Calculations with PBE in GPAW are used to find which of 15 crystals that contain yttrium has a Debye temperature of 700.38 K, within 20.00 K. They are made for one candidate at a time. For every candidate the mean atomic mass is already known, and the table below lists it.

```json
[
  {"candidate": "YAu (CsCl type)", "mean atomic mass (u)": 142.9},
  {"candidate": "Y2MgSe4 (spinel)", "mean atomic mass (u)": 74.0},
  {"candidate": "Y4MgZnSe8 (F-43m)", "mean atomic mass (u)": 76.9},
  {"candidate": "YN (NiAs type)", "mean atomic mass (u)": 51.5},
  {"candidate": "YB2 (P6/mmm)", "mean atomic mass (u)": 36.8},
  {"candidate": "Y2ZnRh (P4/mmm)", "mean atomic mass (u)": 86.5},
  {"candidate": "Y4P2Se2S (P-42m)", "mean atomic mass (u)": 67.5},
  {"candidate": "YHg (CsCl type)", "mean atomic mass (u)": 144.7},
  {"candidate": "Y2ZnSe4 (spinel)", "mean atomic mass (u)": 79.9},
  {"candidate": "YMg (CsCl type)", "mean atomic mass (u)": 56.6},
  {"candidate": "LaYS3 (P3m1)", "mean atomic mass (u)": 64.8},
  {"candidate": "YZn (CsCl type)", "mean atomic mass (u)": 77.1},
  {"candidate": "YP (rock salt)", "mean atomic mass (u)": 59.9},
  {"candidate": "LaYO3 (P3m1)", "mean atomic mass (u)": 55.2},
  {"candidate": "YScGaN3 (P3m1)", "mean atomic mass (u)": 40.9}
]
```

The choice is guided by what earlier results show for crystals that contain yttrium: a higher mean atomic mass usually comes with a lower Debye temperature.

The first candidate is LaYO3, whose Debye temperature comes out as 303.77 K.

This is too low, so the next candidate should have a lower mean atomic mass: YScGaN3, with a mean atomic mass of 40.9 u. It gives 572.41 K.

The result lies below the target. We therefore turn to a crystal with a lower mean atomic mass, namely YB2 (36.8 u), and obtain 785.12 K.

At this point the search ends without a match. The results so far, together with the rule that guided the search, indicate that the crystal we want should have a mean atomic mass between 36.8 u and 40.9 u. None of the untried candidates falls in that range. The closest result came from YB2, at 785.12 K.